Crystals that contain niobium with a given density of states near the Fermi level

This entry searches 10 crystals that contain niobium for a density of states near the Fermi level of 0.48 states/eV per atom within 0.03 states/eV per atom. Each candidate is calculated in turn with PBEsol in Quantum ESPRESSO. Earlier calculations give the mean nearest-neighbour distance of each candidate, listed below.

\begin{tabular}{lr}
\hline
candidate & mean nearest-neighbour distance (Å) \\
\hline
TaNb2P3 (P-6m2) & 2.52 \\
Nb2CuRu (P4mm) & 2.64 \\
Nb2AlC (P6\_3/mmc) & 2.34 \\
SrHfNbPbO6 (F-43m) & 2.19 \\
NbAgP2 (R-3m) & 2.59 \\
NbIr (Pmma) & 2.74 \\
Nb3Sn (Cu3Au type) & 2.95 \\
TaNbMo2 (Heusler) & 2.76 \\
NbSi3C4 (P3m1) & 1.92 \\
NbMo3 (Cu3Au type) & 2.84 \\
\hline
\end{tabular}

Within crystals that contain niobium, earlier data link a larger mean nearest-neighbour distance with a higher density of states near the Fermi level in most cases. This guides the choice, and the rule is not applied beyond crystals that contain niobium.

The search begins with Nb2CuRu, whose density of states near the Fermi level comes out at 0.67 states/eV per atom. Too high: the search moves to a smaller mean nearest-neighbour distance, choosing TaNb2P3 (2.52 Å). The result is 0.20 states/eV per atom. By linear estimate from the last two results, the target lies near a mean nearest-neighbour distance of 2.59 Å. The closest remaining candidate, NbAgP2 at 2.59 Å, gives 0.37 states/eV per atom. Search result: none. The expected mean nearest-neighbour distance lies between 2.59 Å and 2.64 Å, according to the search rule and the values computed so far. None of the untried candidates has a mean nearest-neighbour distance in this range. The closest value, 0.37 states/eV per atom, belongs to NbAgP2.